We search 8 crystals that contain gallium for a band gap of 1.487 eV, within 0.040 eV, calculating one candidate after another with r2SCAN+D3(BJ)-ATM in the unnamed plane-wave code. We used structures already relaxed with r2SCAN and did not relax them again. For all candidates the mean atomic mass is known in advance:

```json
[
  {"candidate": "GaCd2AgS4", "structure": "I-42m", "mean atomic mass (u)": 66.33},
  {"candidate": "GaInS3", "structure": "R3c", "mean atomic mass (u)": 56.14},
  {"candidate": "Ga4B3Sb7", "structure": "R3m", "mean atomic mass (u)": 83.12},
  {"candidate": "Ga2InAg3S6", "structure": "C2/m", "mean atomic mass (u)": 64.19},
  {"candidate": "GaCd2AgSe2S2", "structure": "Fmm2", "mean atomic mass (u)": 78.06},
  {"candidate": "AlGa3InBP6", "structure": "P1", "mean atomic mass (u)": 45.64},
  {"candidate": "AlGa2AsP2", "structure": "P3m1", "mean atomic mass (u)": 50.55},
  {"candidate": "Ga6Sb4AsP", "structure": "Cm", "mean atomic mass (u)": 84.27}
]
```

In earlier results for crystals that contain gallium, the band gap was mostly smaller where the mean atomic mass was higher. This tells us which candidate to try next.

We start with GaInS3: 0.827 eV. Too low, which points to a lower mean atomic mass. AlGa3InBP6, at 45.64 u, gives 1.486 eV. This is the crystal we were after, found after two runs.